The goal is to find the share of In replaced by Pb at which the lattice parameter c for In2AsP (P-4m2) comes to 12.089 Å, within 0.009 Å. I ran GFN1-xTB calculations in tblite at several settings. Keep in mind that runs are only possible at 0, 6.25, 12.5 and 25 %, so the answer has to be one of those settings.

At 25 %, the first calculation comes out at 12.187 Å. Since the first run used an extreme setting and its value was too high, the search can only move one way from there. The next run, with 6.25 %, gave 12.117 Å. Right direction, not enough distance. Going further to 0 % gives 12.074 Å. No setting hits the target here. 0 % and 6.25 % are neighbours, and 12.089 Å lies between their results, but neither lands within the tolerance. The closest is 0 %, with 12.074 Å. A straight line between the two results reaches 12.089 Å at about 2.2 %.